This search looks for the share of Cd replaced by Zn that brings the band gap of Cd2SeS (P-4m2) to 0.887 eV. A deviation of up to 0.040 eV is accepted. All runs use PBE in Quantum ESPRESSO. Calculations could be carried out at 0, 25, 50, 75 and 100 % and at no other settings.

A first calculation at 50 % returns 1.000 eV. The value exceeds the target. A second run at 100 % is needed to find the direction. It yields 1.487 eV.

Reversing direction, we run at 0 %. It returns 0.675 eV. A linear estimate from the last two points puts the target near 26 %. We run at 25 %, the closest setting available. The result is 0.787 eV. The settings 25 % and 50 % are neighbours, and their results bracket the target of 0.887 eV. Both results miss the tolerance. The closest result, 0.787 eV, comes from 25 %. Interpolating linearly between the two gives an estimate of about 37 %.